## Selecting from crystals that contain indium on the basis of minimum direct gap

Among 13 crystals that contain indium, the aim is to find one with a minimum direct gap of 1.685 eV, within 0.070 eV, by calculating the minimum direct gap with LDA in FLEUR MaX-R8.1 for one candidate after another. The structures used here had been relaxed beforehand with PBEsol.

Each candidate's mean atomic mass is known beforehand and appears in the table below.

```
candidate  structure  mean atomic mass (u)
ScInN2      I4_1/amd                    47
Sc3In2N5        R-3m                    43
AlIn2AsP2      I-4m2                    66
Al3InO6           R3                    29
ScAlInN3        C2/m                    38
Al2InSb3        P3m1                    89
Al2GaInN4         Pm                    37
Lu2ScInN4      I-4m2                    71
AlInCu2O4       C2/m                    42
Sc3In2N5      I4/mmm                    43
AlInO3          R-3c                    38
ScAlInN3        P3m1                    38
LuGa2InO6      P-3m1                    53
```

For crystals that contain indium, earlier results indicate that the minimum direct gap is mostly smaller where the mean atomic mass is higher. The search uses this as a guide.

The search starts with AlInO3, which gives 2.089 eV.

Next, because the value is too high, comes ScInN2, whose mean atomic mass of 47 u is higher. Its result is 1.746 eV.

Since this is within the tolerance of the target value, this crystal is the one that was looked for, found after two runs.